In this part I wanted to find out at which pressure the minimum direct gap of SnO2 (rutile) reaches 0.8 eV, within 0.1 eV. To answer this I ran calculations with PBE in VASP 6.6.1. Runs were possible only at 0, 4, 8 and 12 GPa, so I had to choose from these values.

I started at 0 GPa and got 0.6 eV.

Since I had started at one end of the range and the result was too low, I could only move in one direction. I chose 4 GPa next, and it gave 0.8 eV.

Because this result is within the tolerance of the target, I did not need any further runs.